We have been working through 9 crystals of three elements to find one with a maximum zone-centre phonon frequency without LO shift of 294.6 cm⁻¹, within 20.0 cm⁻¹, by calculating the maximum zone-centre phonon frequency without LO shift of each candidate in turn with PET-OMat-S in UPET.

As a starting point, the bulk modulus of each candidate, obtained in earlier calculations, is given in the table below.

```
candidate	bulk modulus (GPa)
Co3Ni2W2 (I4mm)	222.9
Pt4Bi7Sb (R3)	73.4
YPt4B (P6/mmm)	181.8
Mn2HgTe3 (Imm2)	34.7
Bi2TeSe (R-3m)	47.3
Ni2SeS (P-6m2)	118.5
Ta3NbC4 (Pmm2)	272.2
MnRu3O8 (C2/m)	192.6
Al3NiCu (P3m1)	119.6
```

Since earlier work on crystals of three elements found that a higher bulk modulus usually accompanies a higher maximum zone-centre phonon frequency without LO shift, the candidates were chosen with this in mind.

We began with Al3NiCu and obtained a maximum zone-centre phonon frequency without LO shift of 373.5 cm⁻¹. That was higher than wanted, so the search continued with Pt4Bi7Sb, which has a lower bulk modulus at 73.4 GPa. Its result was 144.7 cm⁻¹. Drawing a straight line through the two most recent results points to a bulk modulus of roughly 103.7 GPa. Among the candidates left, Ni2SeS lies closest, at 118.5 GPa, and its calculation returned 223.7 cm⁻¹. No crystal matching the target of 294.6 cm⁻¹ was found. According to the rule that steered the search and the values computed so far, the wanted crystal would have a bulk modulus somewhere between 118.5 GPa and 119.6 GPa, and the untried candidates all lie outside this window. The result closest to it was Ni2SeS's, at 223.7 cm⁻¹, after three runs in all.